Finding the biaxial strain in the (110) plane at which SiC (zinc blende) reaches a target maximum zone-centre phonon frequency without LO shift

Find the biaxial strain in the (110) plane at which SiC (zinc blende) has a maximum zone-centre phonon frequency without LO shift of 1002.0 cm⁻¹, within 4.0 cm⁻¹. The runs use Tersoff in LAMMPS 22 Jul 2025. The available settings are limited to -2.25, -1.5, -0.75 and 0 %.

Start at 0 %: the result is 989.9 cm⁻¹. Too low already at the end setting: this leaves only the settings on one side. Trying −1.5 % next gives 1032.1 cm⁻¹.

A linear estimate gives about −0.43 %. The nearest setting that can be run is −0.75 %. It gives 1011.0 cm⁻¹. Neither −0.75 % nor 0 % is within the tolerance, although 1002.0 cm⁻¹ lies between their results. Of the two, −0.75 % is closer, with 1011.0 cm⁻¹. Straight-line interpolation puts the target at about −0.43 %.